# Which share of Si replaced by Sn gives Si3Ge3N8 (Pm) the formation energy we want?

Calculations with r2SCAN, run in the unnamed code, are used here to find the share of Si replaced by Sn that brings the formation energy of Si3Ge3N8 (Pm) to 0.0717 eV/atom within 0.0400 eV/atom. The search is confined to 0, 33.3, 66.7 and 100 %, as these are the only settings at which runs can be made.

The search opens at 66.7 %, with a result of −0.1686 eV/atom. That is too low, and one run does not show which way to go, so a second run is made at 0 %. It gives −0.7089 eV/atom.

Going by a straight line through the last two runs, the target should be near 96 %. The nearest setting, 100 %, produces 0.0811 eV/atom. Close enough: the search is complete.